Finding the biaxial strain in its plane that gives TaS2 (single layer) the wanted minimum optical phonon frequency

For TaS2 (single layer), the minimum optical phonon frequency should come to 211 cm⁻¹, within 1 cm⁻¹, and the task is to find the biaxial strain in its plane that does this. Calculations are made with PBE in VASP. For reference, the settings that can be run are -1.6, -0.8, 0, +0.8 and +1.6 %. Values in between cannot be computed directly.

The first run, at 0 %, gives 218 cm⁻¹.

That is too high. With one run it is not yet clear which way to go, so a second run is made at -0.8 %. It gives 222 cm⁻¹.

Linearly, the last two runs point to about +1.40 %. The run at +1.6 %, as close as the settings allow, gives 211 cm⁻¹.

The target is reached at +1.6 %, where the value is 211 cm⁻¹. In total, three runs were made.